At what biaxial strain in the (001) plane does the density of CrAgS2 (C2/m) come to 5.219 g/cm³, within 0.010 g/cm³? Calculations with PBEsol in VASP answer this. Values exist only at -2.4, -1.2, 0, +1.2 and +2.4 %, with no intermediate settings.

The first run, at 0 %, gives 5.165 g/cm³. It is known that stretching a crystal usually lowers its density. As the value obtained so far is too low, −1.2 % is chosen next and yields 5.221 g/cm³.

This meets the target within the tolerance and concludes the search. The exact target of 5.219 g/cm³ corresponds, by interpolation, to about −1.16 %.